**Choice of share of B replaced by Al for a target mean nearest-neighbour distance in InBAs2 (R3m)**

This entry determines, by LDA calculations in GPAW 26.7.0, the share of B replaced by Al at which InBAs2 (R3m) attains a mean nearest-neighbour distance of 2.3214 Å within 0.0100 Å. For this question I am restricted to runs at 0, 33.3, 66.7 and 100 %.

I start at 100 % and obtain 2.4772 Å. I began at an extreme setting, and the value came out too high. That leaves the settings on a single side, and of these I take 33.3 % next. The result is 2.2554 Å. A straight line through the last two runs reaches the target at about 53 %. The nearest setting available is 66.7 %, which gives 2.3168 Å. This meets the target of 2.3214 Å within the tolerance, so no further run is needed.

The table below gathers every run from this entry, in the order I carried them out.

| share replaced (%) | mean nearest-neighbour distance (Å) |
|---|---|
| 100 | 2.4772 |
| 33.3 | 2.2554 |
| 66.7 | 2.3168 |